Which of 15 crystals of space group Pmm2 that contain carbon has a Fermi velocity of 5.107 ×10⁵ m/s, to within 0.200 ×10⁵ m/s? We calculate the Fermi velocity with r2SCAN in VASP, one candidate at a time. We did not relax the structures with the same method: that step had already been done with PBEsol. The table below lists the mean atomic mass of each candidate, which is already known.

```
candidate  mean atomic mass (u)
MoSnPbC                  108.47
TiTaC2                    63.21
TiSiSnC                   51.67
NbWC2                     75.19
WMoC2                     75.95
VWC2                      64.70
GeSnPbC                  102.64
Ti2SiC                    33.96
ZrSiSnC                   62.51
TaVCN                     64.48
NbSiSnC                   62.93
GeSn2C                    80.52
MoGeSnC                   74.83
TiWC2                     63.93
TaGeSnC                   96.08
```

A useful guide comes from earlier results for crystals of space group Pmm2 that contain carbon. Those with a higher mean atomic mass mostly have a higher Fermi velocity, so we pick candidates with this in mind.

We begin with TaVCN, for which the calculation gives 2.750 ×10⁵ m/s.

We fall short of the target, so the next candidate is GeSnPbC, with a higher mean atomic mass of 102.64 u. Its result is 6.867 ×10⁵ m/s.

The last two results, joined by a straight line, reach the target at a mean atomic mass of roughly 86.33 u. GeSn2C, with 80.52 u, is the nearest candidate left, and its result is 7.977 ×10⁵ m/s.

The result for GeSn2C moved away from the target, against the rule of thumb, so the mean atomic mass is not all that counts. We continue the search. Since we are above the target, we choose a crystal with a lower mean atomic mass. VWC2, at 64.70 u, gives 3.096 ×10⁵ m/s.

A straight line through the last two results puts the target at a mean atomic mass of about 71.22 u. Among the crystals left, MoGeSnC comes nearest, with 74.83 u, and it gives 4.884 ×10⁵ m/s.

By a straight-line estimate, we want a mean atomic mass of about 76.09 u. The remaining candidate closest to this is WMoC2, at 75.95 u, and it gives 5.252 ×10⁵ m/s.

This value is within the tolerance, so this crystal is the one we wanted.